Among 9 point defects in crystals that contain hafnium, we seek one whose defect formation energy is 3.01 eV, to within 0.50 eV. Each candidate is calculated in turn with r2SCAN+D3(BJ)-ATM, using the unnamed plane-wave code. Earlier calculations provide the outward shift of the neighbours for every candidate. These values are collected below.

| candidate | crystal structure | defect | mean outward shift of neighbours (Å) |
|---|---|---|---|
| Zr2HfTiO8 | I-4 | Ti vacancy, cell of 47 atoms | 0.16 |
| Hf5Se9S | P3m1 | Se vacancy (site 3 of 9), cell of 44 atoms | 0.33 |
| HfPtSi | half-Heusler | Pt vacancy, cell of 23 atoms | -0.12 |
| ZrHf2TiO8 | P-42m | Hf vacancy, cell of 47 atoms | 0.22 |
| ThHf2O6 | P-31m | O vacancy, cell of 26 atoms | 0.01 |
| HfTiIr2Si4 | Pm | Hf vacancy, cell of 31 atoms | -0.13 |
| Hf2SeS3 | P3m1 | Se vacancy, cell of 23 atoms | 0.00 |
| Zr2HfTiSi4 | Pm | Si vacancy (site 1 of 4), cell of 31 atoms | -0.01 |
| Zr2HfTiSi4O16 | C2 | Si vacancy (site 1 of 3), cell of 23 atoms | 0.15 |

The choice is guided by a tendency seen in earlier results for point defects in crystals that contain hafnium: a larger outward shift of the neighbours mostly goes with a higher defect formation energy. The first candidate is the Se vacancy in Hf2SeS3. Its defect formation energy comes out as 4.04 eV. This is too high, so a crystal with a smaller outward shift of the neighbours is taken next: the Si vacancy in Zr2HfTiSi4, with an outward shift of the neighbours of -0.01 Å. It gives 2.92 eV. The value is within the tolerance of the target, and this crystal is the one sought.